## Search among crystals that contain copper for a chosen density

The target is a density of 4.18 g/cm³, with a tolerance of 0.20 g/cm³. The candidates are 16 crystals that contain copper. The density comes from PET-MAD-S 1.6 calculations in UPET 0.3.1, one crystal at a time. The table below gives the known mean atomic mass of every candidate.

```json
[
  {"candidate": "Al4CuRh (I422)", "mean atomic mass (u)": 45.73},
  {"candidate": "Al2Cu (antifluorite)", "mean atomic mass (u)": 39.17},
  {"candidate": "CuSiP2 (I-42d)", "mean atomic mass (u)": 38.39},
  {"candidate": "GaCd2CuS4 (I-42m)", "mean atomic mass (u)": 60.79},
  {"candidate": "AlCuPt2F12 (P-1)", "mean atomic mass (u)": 44.29},
  {"candidate": "GaNi2Cu2Ag3 (Pmmm)", "mean atomic mass (u)": 79.73},
  {"candidate": "Nb2CuAuSi4 (P-4m2)", "mean atomic mass (u)": 69.83},
  {"candidate": "CuBiSe2 (R3m)", "mean atomic mass (u)": 107.62},
  {"candidate": "Cu2ZnSnS4 (Ama2)", "mean atomic mass (u)": 54.93},
  {"candidate": "YCuTe2 (I-42d)", "mean atomic mass (u)": 101.91},
  {"candidate": "KCuS2 (Cmcm)", "mean atomic mass (u)": 41.69},
  {"candidate": "TaCu3As2I2 (Cmm2)", "mean atomic mass (u)": 96.90},
  {"candidate": "Cu2GeTe2S (P3m1)", "mean atomic mass (u)": 81.16},
  {"candidate": "InCu (CsCl type)", "mean atomic mass (u)": 89.18},
  {"candidate": "KCuPbN2 (P-4m2)", "mean atomic mass (u)": 67.57},
  {"candidate": "Cu4TeSeS2 (P3m1)", "mean atomic mass (u)": 65.61}
]
```

Earlier results for crystals that contain copper show that a higher mean atomic mass mostly goes with a higher density. This guides the choice of candidates.

Starting with KCuPbN2 gives 5.81 g/cm³. Above the target. The search turns to Al4CuRh, whose mean atomic mass is 45.73 u, a lower value. Its result is 5.04 g/cm³. The result is above the target. The next candidate should have a lower mean atomic mass. Al2Cu, at 39.17 u, gives 4.08 g/cm³. The search ends with this crystal, after three runs. Its result is within the tolerance.